## Reaching a target band gap in BaClF (P4/nmm) by adjusting the pressure

The target is a band gap of 5.439 eV for BaClF (P4/nmm), with a tolerance of 0.006 eV. Runs with PBE in Quantum ESPRESSO 7.5 are made at different values of the pressure until it is met. No settings other than 0, 1.5, 3 and 4.5 GPa can be run.

The initial run is made at 4.5 GPa and gives 5.313 eV. The first run used an extreme setting, and its value was too low. Only settings on one side therefore remain. The next run uses 1.5 GPa. It gives 5.403 eV. Drawing a straight line through the two latest points places the target near 0.3 GPa. The run is made at 0 GPa, the nearest available setting, and gives 5.442 eV. With this value the target is reached within the tolerance. The search is complete.